The search looks among 16 crystals that contain sulfur for one with a mean nearest-neighbour distance of 2.8784 Å, within 0.0200 Å. Each candidate is calculated in turn with WC in GPAW 26.7.0.

The mean atomic mass is already available for each candidate. It is shown in the table.

```json
[
  {"candidate": "PtGeTeS", "structure": "R3m", "mean atomic mass (u)": 106.84},
  {"candidate": "AlGaS3", "structure": "R32", "mean atomic mass (u)": 38.58},
  {"candidate": "AlGaTeS2", "structure": "Cc", "mean atomic mass (u)": 57.69},
  {"candidate": "Mg6SeS5", "structure": "P3m1", "mean atomic mass (u)": 32.09},
  {"candidate": "RbLaS2", "structure": "R-3m", "mean atomic mass (u)": 72.12},
  {"candidate": "Mg3HgSe2S2", "structure": "P3m1", "mean atomic mass (u)": 61.95},
  {"candidate": "CaBeSeS", "structure": "P3m1", "mean atomic mass (u)": 40.03},
  {"candidate": "ZnBeS2", "structure": "P3m1", "mean atomic mass (u)": 34.63},
  {"candidate": "Zn2SeS", "structure": "P-4m2", "mean atomic mass (u)": 60.45},
  {"candidate": "MgHgS2", "structure": "P6_3mc", "mean atomic mass (u)": 72.25},
  {"candidate": "Zn2SeS", "structure": "R-3m", "mean atomic mass (u)": 60.45},
  {"candidate": "LiIn2AgS4", "structure": "I-4", "mean atomic mass (u)": 59.09},
  {"candidate": "MgCdS2", "structure": "R-3m", "mean atomic mass (u)": 50.21},
  {"candidate": "PbSnS2", "structure": "R-3m", "mean atomic mass (u)": 97.51},
  {"candidate": "CdSnS2", "structure": "R-3m", "mean atomic mass (u)": 73.81},
  {"candidate": "CsInS2", "structure": "I4/mcm", "mean atomic mass (u)": 77.96}
]
```

In crystals that contain sulfur, the mean atomic mass and the mean nearest-neighbour distance mostly rise together, as earlier results show. Those with a higher mean atomic mass thus tend to have a larger mean nearest-neighbour distance. This guided the search.

The first calculation, for LiIn2AgS4, gives 2.4529 Å. This is too low. A crystal with a higher mean atomic mass is next. This is PbSnS2, with a mean atomic mass of 97.51 u. It gives 2.8915 Å. This is the crystal that was looked for. No further crystals were checked.